Setting the film height of HfSn2SeS5 (single layer) by variation of biaxial strain in its plane

Target for this series: a film height of 3.165 Å for HfSn2SeS5 (single layer), within 0.005 Å, by adjusting the biaxial strain in its plane. Calculations are done with r2SCAN in VASP. No settings other than -1.5, -0.75, 0, +0.75 and +1.5 % could be computed in this series.

The first run, at +1.5 %, gave 3.063 Å. Because the first run was made at the extreme setting and its result was too low, the search can proceed in one direction only. The run at 0 % followed and gave 3.112 Å. A linear estimate from the last two results places the target near −1.62 %. The run at −1.5 %, the closest setting available, gave 3.162 Å. The result agrees with the target of 3.165 Å within the tolerance, so no further runs are needed. The search took three runs.